## Workflow record: mean nearest-neighbour distance of TiNbAl3IrRu4 (Amm2) controlled by biaxial strain in the (100) plane

At which biaxial strain in the (100) plane would the mean nearest-neighbour distance of TiNbAl3IrRu4 (Amm2) come to 2.546 Å, within 0.001 Å? This was determined by PBEsol calculations in VASP. Only the settings -2.25, -1.5, -0.75 and 0 % were available for the runs.

Starting at 0 %, the calculated value was 2.558 Å.

At this point the result was too high. It is known that stretching a crystal usually moves its atoms apart. The search therefore moved to -1.5 %, which gave 2.546 Å.

This was within the tolerance of the target, and the search ended after two runs.